The question is which of 8 crystals that contain zirconium has a density of 6.713 g/cm³, within 0.100 g/cm³. I answer it by calculating the candidates one after another with PBEsol in VASP.

The candidates are listed below with their known values of mean atomic mass.

```
candidate  structure  mean atomic mass (u)
KCaZrBiO6      F-43m                  47.5
ZrVCN            R3m                  42.0
Sr2ZrHfO6       C2/m                  54.1
Zr2HfSiN4       Pmm2                  55.6
ZrTi2N3         Immm                  38.2
ZrTaWSi6          P2                  69.4
Zr2HfN3        P-3m1                  67.2
ZrSiGe2O8       Pmmm                  32.7
```

For crystals that contain zirconium, the density is mostly higher where the mean atomic mass is higher, according to earlier results. This guided my choice. I started with ZrSiGe2O8. Its density comes out as 5.376 g/cm³. The value is too low. So the next pick is ZrVCN, whose mean atomic mass is higher, at 42.0 u. It gives 6.712 g/cm³. This crystal meets the target of 6.713 g/cm³, and I stopped the search here.